## Selection of a crystal by maximum gap near the Fermi level from indium-doped crystals

Among 12 indium-doped crystals, the search looks for a maximum gap near the Fermi level of 0.28 eV, allowing 0.06 eV. Each candidate is calculated separately with PBE in Quantum ESPRESSO 7.5. From earlier calculations, the distance to the site's neighbours is known for each candidate. The values are:

| candidate | crystal structure | defect | mean distance to neighbours (Å) |
|---|---|---|---|
| MgZnO2 | Ama2 | In-doped, cell of 32 atoms | 2.1185 |
| ZnGa2O4 | spinel | In-doped, cell of 28 atoms | 2.1583 |
| Al2CdTe4 | I-4 | In-doped, cell of 35 atoms | 2.9826 |
| ZnTe | zinc blende | In-doped, cell of 32 atoms | 2.9398 |
| Al4GaP5 | R3m | In-doped, cell of 30 atoms | 2.5360 |
| Hf2TiVO8 | Pm | In-doped, cell of 24 atoms | 2.1328 |
| SrTiO3 | cubic perovskite | In-doped, cell of 40 atoms | 2.0962 |
| Li4ZnH3N3 | Imm2 | In-doped, cell of 44 atoms | 2.2395 |
| MgZn5O6 | R3 | In-doped, cell of 24 atoms | 2.1217 |
| HfGeSn2N4 | Cm | In-doped, cell of 32 atoms | 2.1523 |
| SiGe | zinc blende | In-doped, cell of 54 atoms | 2.5785 |
| WTe2 | – | In-doped, sheet, cell of 36 atoms | 2.9598 |

For indium-doped crystals, earlier results link a larger distance to the site's neighbours to a smaller maximum gap near the Fermi level in most cases. Candidates are chosen with this in mind.

1. Run 1: In-doped Hf2TiVO8, with a maximum gap near the Fermi level of 2.23 eV.
2. The result exceeds the target. Next comes In-doped WTe2, whose distance to the site's neighbours is larger at 2.9598 Å. Result: 0.25 eV.

The crystal meets the criterion, so no further candidate is needed. Total: two runs.